**Finding the right biaxial strain in the (100) plane for a chosen volume per atom in MgZnO2 (P4/mmm)**

At which biaxial strain in the (100) plane does the volume per atom of MgZnO2 (P4/mmm) reach 9.684 Å³, give or take 0.010 Å³? Calculations with revPBE+D3(BJ) in CP2K 2026.2 can answer that. The possible settings are -2.25, -1.5, -0.75 and 0 %. Runs at other values are not an option.

At -2.25 %, the first calculation comes out at 9.386 Å³. Physics gives a clear hint here, since stretching a crystal usually gives it more volume. As the value so far is too low, the next step is -0.75 %, which yields 9.580 Å³. A straight line through the last two runs reaches the target at about +0.05 %. The nearest available setting is 0 %, which gives 9.682 Å³. This is close enough to the target of 9.684 Å³, and the search stops.

Here is the full list of runs, set out in the order in which they were made.

```
strain (%)  volume per atom (Å³)
-2.25                      9.386
-0.75                      9.580
0                          9.682
```